Calculations with PBEsol, run in Quantum ESPRESSO 7.5, are made one candidate at a time to find which of 9 crystals of space group Pbam that contain oxygen reaches a volume per atom of 17.342 Å³, within 0.200 Å³.

Already available for all candidates is the mean atomic mass, shown in the table.

| candidate | mean atomic mass (u) |
|---|---|
| Ta2O5 | 63.1 |
| Ba2PbO4 | 78.0 |
| K5AuI2O2 | 67.8 |
| Nb2O5 | 38.0 |
| PbZrO3 | 69.3 |
| Mg2SiO4 | 20.1 |
| Ca2SnO4 | 37.6 |
| Cd2SnO4 | 58.2 |
| Sr2PbO4 | 63.8 |

For crystals of space group Pbam that contain oxygen, earlier results suggest that the mean atomic mass and the volume per atom tend to rise together. Candidates with a higher mean atomic mass are therefore expected to have a larger volume per atom. The search begins with K5AuI2O2. Its volume per atom is 27.000 Å³. To bring the value down, the search moves to a lower mean atomic mass. With 38.0 u, Nb2O5 is chosen, and it gives 17.244 Å³. That matches the target of 17.342 Å³, so this is the crystal that was sought.